Search for the pressure that gives MgS (rock salt) the wanted shear modulus

Calculations with PBEsol (VASP) were used to establish which pressure brings the shear modulus of MgS (rock salt) to 72.36 GPa, with a tolerance of 1.00 GPa. Only the settings 0, 5, 10 and 15 GPa were accessible in the calculations.

The first run, at 5 GPa, gives 64.15 GPa.

Because the value is too low and one point alone gives no direction, the next run is placed at 0 GPa. It yields 55.19 GPa.

From a straight line through the two most recent results, the target should be met at roughly 9.6 GPa. At 10 GPa, the nearest available setting, the result is 71.82 GPa.

The result meets the target of 72.36 GPa within the tolerance, which ends the search.

Below, the complete set of runs described in this section is given in the sequence in which they were made.

```
pressure (GPa)  shear modulus (GPa)
5                             64.15
0                             55.19
10                            71.82
```